The question was which of 14 crystals of space group Cmm2 has a volume per atom of 12.8 Å³, within 0.7 Å³. The volume per atom was calculated with PBE in VASP, for one candidate at a time.

For each candidate, the mean atomic mass, which was known beforehand, is given in the following table.

```
candidate    mean atomic mass (u)
Zr3Ge2PbC2                     81
Zr3Hf2NbZn6                    93
HfTi2VO8                       38
Y3ZnTlAs2P2                    83
Mn3Co4Ge6                      64
NbAu3Te2S2                    125
Zr2GeSn2C3                     66
ScAlGa2N4                      33
Ta3NbWMo3                     138
Ti2VGeO8                       29
Si5Sn2Pb                       73
Ta3Ge2PbC2                    115
LuV2Co2B                       68
TiIr2RuO8                      55
```

Among crystals of space group Cmm2, earlier results indicate that the volume per atom is mostly larger where the mean atomic mass is higher. This served as a guide in the search. The search was started with HfTi2VO8, which gave 11.0 Å³. Too low, so the search moved to a higher mean atomic mass, choosing TiIr2RuO8 at 55 u. It gave 10.9 Å³. The result for TiIr2RuO8 moved away from the target, against the rule of thumb, so the mean atomic mass is not all that counts. The search was continued. To bring the result up, Mn3Co4Ge6 was taken next, as its mean atomic mass of 64 u is higher. It gave 13.4 Å³. This agrees with the target of 12.8 Å³ within the tolerance, and the search was concluded with this crystal. In total, three runs were made.